For BeBr2 (Ibam), we search for the strain along [001] under uniaxial stress that brings the uniaxial stress to -1.281 GPa, allowing a deviation of 0.200 GPa. All runs use PET-MAD-S 1.6+D3(BJ) in UPET 0.3.1. Only the following settings are available for runs: -3, -1.5, +1.5 and +3 %.

A first calculation at +3 % yields 1.541 GPa. At this stage the value is too high. Physics helps with the next step: more stretching needs more tensile stress. We therefore choose +1.5 %, which gives 0.746 GPa.

From a straight line through the last two points we estimate -2.3 %. The closest setting available is -3 %, giving -1.629 GPa. The results at -3 % and +1.5 % bracket the target. A run at -1.5 %, between the two, yields -0.821 GPa. No setting meets the target of -1.281 GPa. Its value lies between the results for the neighbouring settings -3 % and -1.5 %, but both miss the tolerance. The nearer one is -3 %, which gives -1.629 GPa. Interpolating linearly between them, the target would be reached at about -2.4 %.